# Solving for the biaxial strain in the (0001) plane at which WPb2 (P6_222) reaches a target mean nearest-neighbour distance

The question is at which biaxial strain in the (0001) plane the mean nearest-neighbour distance of WPb2 (P6_222) reaches 2.97 Å. A tolerance of 0.01 Å is allowed. Calculations with PET-MAD-S 1.6 in UPET 0.3.1 answer it. We can run the calculation at -2, -1, 0, +1 and +2 %, and at no other setting.

A run at 0 % comes first. It returns 3.00 Å.

The value is too high. With one run, the direction is unclear. We add a run at +2 %, with result 2.97 Å. The result is close enough to 2.97 Å. No further run is needed.